From a set of 15 crystals of space group I-4m2, a crystal with a minimum direct gap of 1.745 eV, allowing a deviation of 0.100 eV, is to be found. Each candidate is calculated individually in VASP at the rSCAN level. The mean nearest-neighbour distance of each candidate, known from earlier calculations, is listed below.

```
candidate	mean nearest-neighbour distance (Å)
Ga5AsP4	2.373
Sc2AlInN4	2.133
MgCd2Te2S	2.686
HfTiO4	1.981
AlGa2N3	1.918
AlGa2P3	2.361
AlIn2Sb2P	2.637
Ga5Sb4As	2.609
Cd4HgSe5	2.659
Sc2InBN4	1.860
AlIn2Sb2As	2.677
Al3Sb2As	2.584
AlGa2Sb3	2.663
HfGeO4	1.920
AlIn2Sb3	2.763
```

The choice of candidates is guided by earlier results for crystals of space group I-4m2, in which a larger mean nearest-neighbour distance mostly goes with a smaller minimum direct gap.

1. The calculation of AlGa2Sb3 is carried out first and gives 0.721 eV.
2. This result is below the target, so a crystal with a smaller mean nearest-neighbour distance is taken next: AlGa2P3, whose mean nearest-neighbour distance is 2.361 Å. It gives 2.074 eV.
3. Drawing a straight line through the last two points, the target should sit near a mean nearest-neighbour distance of 2.434 Å. Ga5AsP4 is nearest among those left, with 2.373 Å, and comes out at 1.741 eV.

The target is thereby met within the tolerance, and this crystal is taken as the one looked for.